Among 15 point defects in crystals that contain carbon, the aim was to find one with a maximum gap near the Fermi level of 1.61 eV within 0.20 eV. The maximum gap near the Fermi level was calculated for one candidate at a time with PBE in VASP. The table below gives the distance to the site's neighbours for each candidate, as obtained in previous calculations.

| candidate | crystal structure | defect | mean distance to neighbours (Å) |
|---|---|---|---|
| Si4SnC5 | I-4m2 | Bi-doped, cell of 50 atoms | 2.205 |
| Si3SnC4 | P-43m | B-doped, cell of 32 atoms | 2.040 |
| SiCO4 | C222_1 | 12.5% N | 1.419 |
| SiC | P6_3mc | 4.17% N | 1.920 |
| C | diamond | Sb-doped, cell of 54 atoms | 1.898 |
| SiSnC2 | P3m1 | 12.5% B | 1.862 |
| HfSiC2 | P3m1 | P-doped, cell of 32 atoms | 2.170 |
| AlAuC2N4 | C2/m | 25% B | 1.341 |
| NaLi3C4 | Pmm2 | P-doped, cell of 32 atoms | 1.645 |
| Si6SnC7 | R3m | 4.76% B | 1.967 |
| Na2LiC3N3O3 | Cm | P-doped, cell of 36 atoms | 1.605 |
| MgCO3 | R-3c | 12.5% B | 1.370 |
| NiCO3 | R-3c | Co-doped, cell of 40 atoms | 2.106 |
| TiSiC2 | P3m1 | Nb-doped, cell of 32 atoms | 2.039 |
| Si3Sn2C5 | P3m1 | N-doped, cell of 30 atoms | 2.001 |

Earlier results for point defects in crystals that contain carbon had shown a tendency for those with a larger distance to the site's neighbours to have a smaller maximum gap near the Fermi level, and the search made use of this.

1. The initial candidate, AlAuC2N4 with 25% B, gave a maximum gap near the Fermi level of 2.26 eV.
2. The value was above the target. A crystal with a larger distance to the site's neighbours, SiCO4 with 12.5% N at 1.419 Å, was calculated next and yielded 4.73 eV.
3. The rule of thumb failed for SiCO4 with 12.5% N, whose result lay further from the target. The distance to the site's neighbours alone was therefore not decisive, and the search went on. Since the value exceeded the target, the next candidate had a larger distance to the site's neighbours. This was Nb-doped TiSiC2 (2.039 Å), which gave 0.88 eV.
4. Fitting a straight line to the last two points gave a distance to the site's neighbours of roughly 1.921 Å for the target. The candidate nearest to this, SiC with 4.17% N (1.920 Å), gave 1.53 eV.

With this result, the crystal that was looked for had been found.